### Finding the share of Hf replaced by Ti at which HfSe2 (P2_1/c) reaches a chosen formation energy

For HfSe2 (P2_1/c), the question is what share of Hf replaced by Ti gives a formation energy of -1.0963 eV/atom, within 0.0100 eV/atom. Runs at different settings were calculated in the unnamed code with PBEsol. Calculations can only be carried out at the following settings: 0, 25, 50, 75 and 100 %.

The value at 25 %, the first setting tried, is -1.1487 eV/atom. This is lower than the target. To see which direction helps, a second run is made at 75 %, with a result of -1.0383 eV/atom. Drawing a straight line through the last two results puts the target at about 49 %. The closest available setting is 50 %, and there the value is -1.0914 eV/atom. Since this lies within the tolerance, no further runs are needed.